**Worked example: finding the share of Ga replaced by In at which AlGa3Sb4 (Cm) reaches a chosen volume per atom**

Let us find the share of Ga replaced by In at which AlGa3Sb4 (Cm) reaches a volume per atom of 31.6 Å³, to within 0.2 Å³. We try settings one at a time, calculating each with the unnamed plane-wave code at the PBE level. The available settings are limited to 0, 33.3, 66.7 and 100 %.

At 66.7 %, the first calculation gives 33.1 Å³. Since the result is too high and one point says nothing about the trend, we also try 0 %. This gives 30.0 Å³.

A linear estimate from the last two runs puts the target at roughly 34 %. The nearest setting we can use is 33.3 %, which gives 31.6 Å³. That is within the tolerance of the target, so no further runs are needed.